The task is to identify which of 11 crystals of three elements reaches a band gap of 6.00 eV within 0.30 eV. Calculations with HSE06 in VASP treat one candidate at a time. The crystal structures used in these calculations had previously been relaxed with PBE. For all candidates, the mean atomic mass is already available, as listed below.

```
candidate	mean atomic mass (u)
CdPb4Se5 (I-4m2)	133.61
Zr3GeO8 (Amm2)	39.52
AlAgSe2 (I-42d)	73.20
MgHfO3 (R3c)	50.16
MgCO3 (Pnma)	16.86
Cd4Te3Se (P-43m)	113.93
HfSnSe4 (Cmmm)	102.18
Li4I3Cl (Pm-3m)	55.49
Ge3SnSe4 (Cmmm)	81.56
ScNiBi (half-Heusler)	104.21
ZrHf3O8 (P-43m)	62.89
```

Within crystals of three elements, earlier results link a higher mean atomic mass to a smaller value of band gap in most cases. The candidates are chosen accordingly.

First, MgHfO3 is calculated, giving a band gap of 6.84 eV.

The result lies above the target. The search therefore moves to ZrHf3O8, whose mean atomic mass is higher at 62.89 u, and obtains 5.94 eV.

This is the crystal that was looked for, and the search ends.